Calculations with PBE in CP2K, done one candidate at a time, are used to find which of 8 crystals of the CsCl type that contain ruthenium has an elastic constant C12 of 91.16 GPa within 4.00 GPa. From earlier calculations, the mean nearest-neighbour distance of every candidate is already known:

| candidate | mean nearest-neighbour distance (Å) |
|---|---|
| HfRu | 2.81 |
| ScRu | 2.78 |
| RuGe | 2.64 |
| GaRu | 2.63 |
| ZrRu | 2.84 |
| TiRu | 2.67 |
| VRu | 2.61 |
| CuRu | 2.57 |

Earlier results for crystals of the CsCl type that contain ruthenium show that those with a larger mean nearest-neighbour distance mostly have a lower elastic constant C12. This guides the choice among the candidates. Starting with GaRu gives 155.04 GPa. Since the result exceeds the target, ScRu follows, its mean nearest-neighbour distance being larger at 2.78 Å. The result is 92.90 GPa. The search ends here, since this crystal meets the target of 91.16 GPa.